**The in-plane stress of ZrNb2N3 (Immm) as a function of the biaxial strain in the (001) plane**

This section asks which biaxial strain in the (001) plane gives ZrNb2N3 (Immm) an in-plane stress of 9.4 GPa, within 1.0 GPa. Each run is a PBEsol calculation in VASP 6.6.1. Runs are only possible at the following settings: -2, -1, +1 and +2 %.

A first calculation at -1 % yields -5.7 GPa. So far the value is too low. Since more stretching needs more tensile stress, the next run moves to the side that this points to, with +2 %, and gives 9.8 GPa. That is within the tolerance, so the search stops here.